Using LAK in VASP 6.6.1, we search 8 crystals with the wurtzite structure for one with a minimum optical phonon frequency of 116 cm⁻¹, allowing a deviation of 6 cm⁻¹. Candidates are calculated one at a time. We start from the volume per atom of each candidate, which earlier calculations have already provided:

```json
[
  {"candidate": "GaAs", "volume per atom (Å³)": 23.936},
  {"candidate": "BAs", "volume per atom (Å³)": 14.074},
  {"candidate": "GaN", "volume per atom (Å³)": 11.784},
  {"candidate": "BN", "volume per atom (Å³)": 5.975},
  {"candidate": "InAs", "volume per atom (Å³)": 30.022},
  {"candidate": "BP", "volume per atom (Å³)": 11.810},
  {"candidate": "AlAs", "volume per atom (Å³)": 23.556},
  {"candidate": "AlP", "volume per atom (Å³)": 20.772}
]
```

In earlier results for crystals with the wurtzite structure, the volume per atom and the minimum optical phonon frequency mostly move in opposite directions, so a larger volume per atom points to a lower minimum optical phonon frequency. This guides the choice.

The first candidate is InAs, with a minimum optical phonon frequency of 14 cm⁻¹.

Since the result is below the target, we look for a smaller volume per atom. GaAs, at 23.936 Å³, gives 113 cm⁻¹.

This crystal is the one we were looking for, so the search ends after two runs.